### Which of the crystals of space group I-42m has the required formation energy?

Worked exercise: from a list of 11 crystals of space group I-42m, identify one with a formation energy of -0.519 eV/atom, give or take 0.100 eV/atom. The calculations use r2SCAN in GPAW 26.7.0 and are done one by one. For every candidate the mean atomic mass is known beforehand, as listed here.

```
candidate   mean atomic mass (u)
KScNb2O6                      37
NbCu3Se4                      75
Cu2HgSnSe4                    95
CdCu2PbTe4                   120
CdCu2GeTe4                   103
VCu3S4                        46
Ag2HgSiTe4                   119
HfSn3Se8                      97
SrHfAl2O6                     42
KLaNb2O6                      46
KYNb2O6                       41
```

Among crystals of space group I-42m, a higher mean atomic mass has mostly gone with a higher formation energy in earlier results, and this guides which candidate to try. The first candidate is KLaNb2O6, whose formation energy comes out at -2.991 eV/atom. That is too low, so we turn to a crystal with a higher mean atomic mass: CdCu2GeTe4, whose mean atomic mass is 103 u. It gives -0.239 eV/atom. A linear estimate from the last two results points to a mean atomic mass of roughly 97 u. Among those not yet tried, HfSn3Se8 lies nearest with 97 u, and we obtain -0.485 eV/atom. With this result we have found the crystal sought, and the search ends.